Problem: which of the 11 crystals that contain nitrogen has a band gap of 3.04 eV, to within 0.10 eV? The band gap is calculated with revPBE in ABINIT, one candidate at a time. All structures were first relaxed using PBE.

The candidates are listed below with their mean atomic mass, which is known beforehand.

```
candidate,structure,mean atomic mass (u)
Al3B5N8,C2,15.4
ZrNbCN,P4/mmm,52.5
Si5GeN8,Pm,23.2
AlGa2N3,P3m1,34.7
Mg4SiGe2SnN8,P1,31.3
Hf5GeN8,Pm,76.9
Nb2SiN3,P-3m1,42.7
Zr2HfN3,P-3m1,67.2
GaInAsN,P3m1,68.4
TaW4CN4,P-6m2,98.4
MgSnN2,P-4m2,42.8
```

For crystals that contain nitrogen, earlier results show the band gap is mostly smaller where the mean atomic mass is higher. That points the way.

The first candidate is Nb2SiN3. Its band gap comes out at 0.00 eV. Too low. We therefore take Al3B5N8, whose mean atomic mass is lower (15.4 u), and obtain 2.98 eV. This crystal therefore meets the requirement, which ends the search.